The task was to find the biaxial strain in the (001) plane at which the band gap of Na2GeO3 (Cmc2_1) reached 3.298 eV, within 0.009 eV. This was determined with vdW-DF-cx calculations in VASP 6.6.1. Before these calculations, all structures were relaxed with r2SCAN. No runs could be made outside the settings -3, -1.5, 0, +1.5 and +3 %.

At +1.5 %, the initial run yielded 3.199 eV. Too low. A further run at -1.5 % was made to establish the direction and returned 3.296 eV. This was within the tolerance, and the search ended after two runs.